### Which share of In replaced by Sc gives InN (rock salt) the wanted density

Using SIESTA with PBE, we vary the share of In replaced by Sc for InN (rock salt) until its density comes to 7.122 g/cm³, within 0.200 g/cm³. The setting can take the values 0, 25, 50, 75 and 100 %, and runs at intermediate settings are not possible.

We start at 0 % and obtain 8.002 g/cm³. Run one was made at the edge of the available settings. Its value was too high, which leaves settings on one side only. Setting 50 % comes next and gives 6.234 g/cm³.

The straight line through the last two results meets the target at roughly 25 %. Running at the nearest setting, 25 %, gives 7.136 g/cm³. That meets the target of 7.122 g/cm³ within the tolerance. The search ends after three runs.